The task is to find the pressure at which the density of HfO2 (P4_2/nmc) reaches 10.908 g/cm³, within 0.030 g/cm³. We answer it with PBEsol calculations in Quantum ESPRESSO. Calculations are available only at 0, 4, 8 and 12 GPa, so the answer has to be chosen from among these settings.

The first run, at 0 GPa, gives 10.693 g/cm³. The result up to now is too low. It is known that pressure raises the density, so the setting should be changed in that sense, and we therefore try 4 GPa, obtaining 10.899 g/cm³. This is within the tolerance, so the search ends here after two runs.